The volume per atom of HfTi7O16 (P1) was to be brought to 11.004 Å³, within 0.006 Å³, by choice of the strain along [001] under uniaxial stress. The runs used r2SCAN in VASP 6.6.1. Only the settings -2, -1, 0, +1 and +2 % were available for the runs.

At +2 %, the first run gave 11.083 Å³.

Because stretching a crystal usually gives it more volume and the value so far was too high, the setting 0 % was tried next. It gave 11.029 Å³.

A straight line through the last two runs reached the target at about -0.9 %. The nearest setting available, -1 %, gave 11.001 Å³.

The result fell within the tolerance, and no further runs were needed.